I looked for the pressure at which the lattice parameter c of NbWAsP3 (Cm) comes to 7.53 Å, within 0.01 Å, using PBEsol in VASP 6.6.1. Settings other than 0, 4, 8 and 16 GPa cannot be run.

Starting at 8 GPa gives 7.46 Å. The value so far is too low. Since pressure usually shortens the lattice parameters, the next run was 0 GPa, which gave 7.55 Å.

With the target between the results at 0 GPa and 8 GPa, the next setting is 4 GPa, giving 7.50 Å. The search ends without a setting inside the tolerance. 0 GPa and 4 GPa are neighbours, and 7.53 Å falls between their results, yet both miss it. 0 GPa comes closest with 7.55 Å. Interpolating linearly between the two gives about 1.6 GPa for 7.53 Å.